Crystals of space group Cm with a given minimum direct gap

The search seeks, among 10 crystals of space group Cm, one with a minimum direct gap of 0.93 eV to within 0.20 eV, calculating each candidate in turn with r2SCAN in VASP. Earlier calculations provide the formation energy for every candidate, as shown below.

```json
[
  {"candidate": "Ca4IBr7", "formation energy (eV/atom)": -2.37},
  {"candidate": "Al2In4SbP5", "formation energy (eV/atom)": -0.38},
  {"candidate": "ScAl2GaSb4", "formation energy (eV/atom)": -0.30},
  {"candidate": "La3LuO6", "formation energy (eV/atom)": -3.74},
  {"candidate": "YScB4N6", "formation energy (eV/atom)": -1.33},
  {"candidate": "ZrSnPb2S6", "formation energy (eV/atom)": -0.83},
  {"candidate": "Sc2Ge2Te3S2", "formation energy (eV/atom)": -0.88},
  {"candidate": "KPTeH2O3", "formation energy (eV/atom)": -1.50},
  {"candidate": "LaY2Al3O9", "formation energy (eV/atom)": -3.42},
  {"candidate": "ZrSnSe2S2", "formation energy (eV/atom)": -1.01}
]
```

The choice is guided by earlier results for crystals of space group Cm, in which the minimum direct gap is mostly smaller where the formation energy is higher.

Calculation begins with Ca4IBr7, whose minimum direct gap is 4.51 eV. The value is too high. ScAl2GaSb4 is calculated next, because its formation energy of -0.30 eV/atom is higher. The result is 1.03 eV. This meets the target of 0.93 eV within the tolerance, so the crystal is the one looked for.